**Screening crystals that contain oxygen by minimum direct gap**

This search goes through 12 crystals that contain oxygen for a minimum direct gap of 3.7 eV, within 0.1 eV. RPBE+D3 calculations in GPAW treat one candidate at a time. Atomic positions and cells were first relaxed with PBE.

Candidates with their known mean atomic mass:

| candidate | mean atomic mass (u) |
|---|---|
| RbTlBi2O4 (C2) | 96.5 |
| AlGa2InO6 (R3) | 37.7 |
| SiO2 (P3_221) | 20.0 |
| GaBiO4 (P3_121) | 57.1 |
| Mg2ZnO3 (C2/m) | 27.0 |
| MgZnAl4O8 (F-43m) | 23.3 |
| NaO (P-62m) | 19.5 |
| In2O3 (C2/m) | 55.5 |
| LiMg6GaO8 (P4/mmm) | 21.9 |
| RbHg2BO3F2 (R32) | 64.8 |
| ZnBeO2 (I-42d) | 26.6 |
| LaGaO3 (cubic perovskite) | 51.3 |

Earlier results for crystals that contain oxygen show that those with a higher mean atomic mass mostly have a smaller minimum direct gap. This guides the choice of candidate.

The first candidate is SiO2, with a minimum direct gap of 6.2 eV. That is too high, so the next candidate has a higher mean atomic mass: RbHg2BO3F2, at 64.8 u. It gives 1.8 eV. A linear estimate from the last two results gives a mean atomic mass of about 45.5 u. The closest remaining candidate is LaGaO3, with 51.3 u. It gives 3.7 eV. This crystal meets the target of 3.7 eV, and the search ends after three runs.